Screening point defects in crystals that contain arsenic by change in volume per atom

Among 12 point defects in crystals that contain arsenic, the aim is one with a change in volume per atom of −1.075 %, within 0.100 %. Candidates are calculated one after another with PET-MAD-S 1.6 in UPET. The distance to the site's neighbours for each candidate, from earlier calculations:

| candidate | crystal structure | defect | mean distance to neighbours (Å) |
|---|---|---|---|
| AlGa2As2P | Cm | 25% Cd, −1% biaxial strain in the (001) plane | 2.55 |
| AlGaIn2As4 | P3m1 | Zn-doped, cell of 32 atoms | 2.48 |
| GaAl3As4 | Pm | Si-doped, cell of 32 atoms | 2.40 |
| GaIn2Sb2As | Pmn2_1 | Sn-doped, cell of 24 atoms | 2.72 |
| Cu3AsSe4 | I-42m | S-doped, cell of 32 atoms | 2.28 |
| Al4GaAs5 | Imm2 | 10% Ge | 2.42 |
| Ga2InAs3 | Cm | S-doped, +0.8% biaxial strain in the (10-10) plane, cell of 24 atoms | 2.57 |
| GaB2As3 | Imm2 | 25% C | 2.07 |
| Ga4In2As3P3 | P1 | Zn-doped, cell of 36 atoms | 2.42 |
| AlGaInAsP2 | Cm | O-doped, cell of 36 atoms | 2.34 |
| AlInAs2 | R3m | Ge-doped, cell of 32 atoms | 2.49 |
| BeSnAs2 | R3m | Sb-doped, cell of 28 atoms | 2.61 |

The choice of candidates rests on earlier results for point defects in crystals that contain arsenic: those with a larger distance to the site's neighbours mostly have a larger change in volume per atom.

1. First candidate: Al4GaAs5 with 10% Ge, giving 0.446 %.
2. The result is above the target, so I took GaB2As3 with 25% C, with a smaller distance to the site's neighbours of 2.07 Å. It gives −1.492 %.
3. That is too low, so the next candidate has a larger distance to the site's neighbours: S-doped Cu3AsSe4, at 2.28 Å. It gives −1.014 %.

That meets the target of −1.075 %, and the search stops after three runs.